Which of 13 elemental crystals has a shear modulus of 53.0 GPa, within 6.0 GPa? The shear modulus is calculated with PBEsol in GPAW, one candidate at a time.

Here are the mean nearest-neighbour distances of all candidates, taken from earlier calculations.

| candidate | structure | mean nearest-neighbour distance (Å) |
|---|---|---|
| Hf | fcc | 3.130 |
| Pb | hcp | 3.435 |
| Ba | fcc | 4.367 |
| S | Pm-3m | 2.538 |
| Na | bcc | 3.611 |
| C | P4_32_12 | 1.563 |
| Cs | fcc | 5.371 |
| Ti | hcp | 2.841 |
| Si | P6_3/mmc | 2.352 |
| Co | Fd-3m | 2.405 |
| Ge | Pm-3m | 2.667 |
| Si | I4_1/amd | 2.483 |
| W | bcc | 2.731 |

For elemental crystals, earlier results suggest that mean nearest-neighbour distance and shear modulus move in opposite directions: a larger mean nearest-neighbour distance usually means a lower shear modulus. This is how the candidates are chosen.

Candidate 1 is C. The calculation gives 503.8 GPa.

That is above the target, so the next candidate has a larger mean nearest-neighbour distance: Ba, at 4.367 Å. It gives 4.7 GPa.

That is below the target, so the next candidate has a smaller mean nearest-neighbour distance: Na, at 3.611 Å. It gives 2.8 GPa.

The result for Na moved away from the target, against the rule of thumb. So mean nearest-neighbour distance alone does not settle it, and the search goes on. Since the value lies below the target, we take Hf, whose mean nearest-neighbour distance is smaller at 3.130 Å. Its result is 47.6 GPa.

Hf comes out at 47.6 GPa, close enough to 53.0 GPa. In total four runs were needed.